Using LDA in VASP, we search for the share of Te replaced by Se at which the bulk modulus of CdTe (zinc blende) equals 57.89 GPa to within 0.60 GPa. The calculations, however, can be carried out only at 0, 25, 50, 75 and 100 %, so any answer has to come from among these settings.

The search opens with a run at 0 %, which gives 46.23 GPa. A value that is too low at an end of the range tells us which way to go, since settings exist on one side only. The next step is 25 %, and this run gives 48.75 GPa. The last step went in the right direction but not far enough, so we move further on, to 50 %. It gives 51.50 GPa. We are moving in the right direction but have not gone far enough. Continuing to 75 %, we obtain 54.41 GPa. Since the last step helped but did not reach the target, we go further, to 100 %, where the calculation gives 58.30 GPa. The result therefore lies close enough to the target of 57.89 GPa, and we stop after five runs. Between the runs, interpolation puts the point of exactly 57.89 GPa near 97.4 %.